Finding the share of Sb replaced by As at which InSb (zinc blende) reaches a target transverse speed of sound

At which share of Sb replaced by As does the transverse speed of sound of InSb (zinc blende) come to 1.73 km/s, within 0.02 km/s? This was determined from PET-OMat-S calculations in UPET 0.3.1. Within this study, runs can be made at 0, 25, 50, 75 and 100 % and at no other setting.

The first run, at 75 %, gives 2.07 km/s. The value exceeds the target, and with a single run the direction is unknown. At 25 %, a second calculation gives 1.86 km/s. Because the previous step did not go far enough, the next run was at 0 %. It gives 1.74 km/s. After three runs, the setting 0 % gives 1.74 km/s, which meets the target of 1.73 km/s.